# Selecting one of the crystals that contain strontium by longitudinal speed of sound

This section searches 16 crystals that contain strontium for one with a longitudinal speed of sound of 5.486 km/s within 0.100 km/s. Each candidate's longitudinal speed of sound is calculated in turn with LDA, using Quantum ESPRESSO 7.5.

The volume per atom of each candidate is known from earlier calculations and is listed below.

| candidate | volume per atom (Å³) |
|---|---|
| SrCaO2 (P4/mmm) | 14.8 |
| SrMgGe (half-Heusler) | 27.1 |
| SrSe (rock salt) | 28.7 |
| LiSrH3 (cubic perovskite) | 10.1 |
| SrTe (rock salt) | 34.7 |
| SrCl2 (fluorite) | 26.2 |
| Sr3SnTe4 (Pm-3m) | 33.9 |
| SrCaBrN (P2/m) | 21.1 |
| SrPb3S4 (Pm-3m) | 25.1 |
| SrF2 (fluorite) | 15.1 |
| SrSn3Te4 (Pm-3m) | 31.5 |
| BaSr3O4 (Pm-3m) | 17.4 |
| SrLa3 (Cu3Au type) | 35.3 |
| SrLaCu4Si4 (Cmmm) | 16.2 |
| SrS (rock salt) | 25.7 |
| BaSrTi2O6 (Fm-3m) | 11.9 |

In earlier work on crystals that contain strontium, those with a larger volume per atom were mostly found to have a lower longitudinal speed of sound. Candidates are picked with this in mind. The first candidate is SrSe, whose longitudinal speed of sound comes out at 4.372 km/s. This is too low, so a crystal with a smaller volume per atom comes next: SrCaBrN, whose volume per atom is 21.1 Å³. It gives 5.029 km/s. Linear estimate from the last two results: volume per atom about 15.8 Å³. Closest remaining candidate: SrLaCu4Si4, at 16.2 Å³. Result: 5.845 km/s. Drawing a straight line through the two latest results gives a volume per atom of about 18.4 Å³. BaSr3O4, with 17.4 Å³, is the nearest of those remaining and gives 5.577 km/s. This crystal is therefore the one being looked for.